This search looks for a mean nearest-neighbour distance of 2.47 Å, within 0.03 Å, among 10 crystals of space group C2. Each candidate is calculated in turn, using PET-MAD-S 1.6 in UPET. Known mean atomic mass of each candidate:

| candidate | mean atomic mass (u) |
|---|---|
| Mg3ZnSi2Sn2N8 | 34.00 |
| Cu2NCl | 44.14 |
| ScGa2In3N6 | 51.08 |
| Au9HgSn2 | 184.23 |
| In2Ag2Se3S | 89.29 |
| YScN2 | 40.47 |
| Si5C7 | 18.71 |
| In6SbAsP4 | 84.12 |
| CaAlInTe2S2 | 71.60 |
| In2B3N5 | 33.21 |

Among crystals of space group C2, a higher mean atomic mass mostly goes with a larger mean nearest-neighbour distance. Earlier results show this, and the search uses it.

The first candidate is ScGa2In3N6. Its mean nearest-neighbour distance comes out as 2.17 Å.

The result is below the target. Next is In6SbAsP4, whose mean atomic mass is higher, at 84.12 u. It gives 2.59 Å.

A straight line through the last two results puts the target at a mean atomic mass of about 74.68 u. Among those left, CaAlInTe2S2 comes nearest (71.60 u). It gives 2.46 Å.

The search is complete. This is the crystal it was looking for.